The search covers 14 crystals that contain molybdenum and seeks a formation energy of −0.518 eV/atom, within 0.020 eV/atom, using PET-OMat-S+D3(BJ) in UPET 0.3.1 for one candidate after another. Earlier calculations provide the mean nearest-neighbour distance of every candidate. The table shows these values.

| candidate | structure | mean nearest-neighbour distance (Å) |
|---|---|---|
| Mo2TeS3 | Cm | 2.449 |
| WMoS4 | P-6m2 | 2.402 |
| W2MoSeS5 | Cm | 2.415 |
| Mo2TeSe3 | P3m1 | 2.561 |
| MoSeS | P-3m1 | 2.442 |
| W2MoSe2S4 | Cm | 2.429 |
| W3MoTe2Se6 | Pm | 2.564 |
| WMoTe2S2 | P-6m2 | 2.571 |
| WMoTeSe3 | Pmn2_1 | 2.562 |
| WMo3S8 | Cmcm | 2.399 |
| Mo4Te3Se5 | P3m1 | 2.578 |
| Mo4Te3Se4S | P3m1 | 2.558 |
| WMo3S8 | Imm2 | 2.399 |
| MoTeS | P-3m1 | 2.514 |

Earlier results for crystals that contain molybdenum show that those with a larger mean nearest-neighbour distance mostly have a higher formation energy. This guides the choice of candidates.

1. The search starts with W2MoSeS5, whose formation energy comes out at −0.908 eV/atom.
2. That is too low, so the next candidate has a larger mean nearest-neighbour distance: Mo4Te3Se4S, with a mean nearest-neighbour distance of 2.558 Å. It gives −0.544 eV/atom.
3. A linear estimate from the last two results places the target near a mean nearest-neighbour distance of 2.568 Å. The closest candidate left is WMoTe2S2, at 2.571 Å, which yields −0.480 eV/atom.
4. The last two results, joined by a straight line, point to a mean nearest-neighbour distance of about 2.563 Å. W3MoTe2Se6 (2.564 Å) lies nearest and gives −0.457 eV/atom.
5. Contrary to the rule of thumb, the value for W3MoTe2Se6 lies further from the target, so other factors besides the mean nearest-neighbour distance play a part. Since the value lies above the target, the search picks Mo2TeSe3, whose mean nearest-neighbour distance of 2.561 Å is smaller. It gives −0.565 eV/atom.
6. The result falls short of the target. The search moves to a larger mean nearest-neighbour distance and takes WMoTeSe3 (2.562 Å), which gives −0.502 eV/atom.

With this match, the search concludes after six runs.